The aim here is to find the biaxial strain in the (111) plane at which FeSi (P2_13) has a mean nearest-neighbour distance of 2.2562 Å to within 0.0010 Å. We address this with TPSS in VASP 6.6.1. Runs are available at -1, 0, +1 and +2 % and at no other settings.

At 0 %, the starting point, the result is 2.2651 Å.

The value so far is too high. Since stretching a crystal usually moves its atoms apart, the next run moved to -1 %, which gave 2.2565 Å. This meets the target of 2.2562 Å within the tolerance, which concludes the search.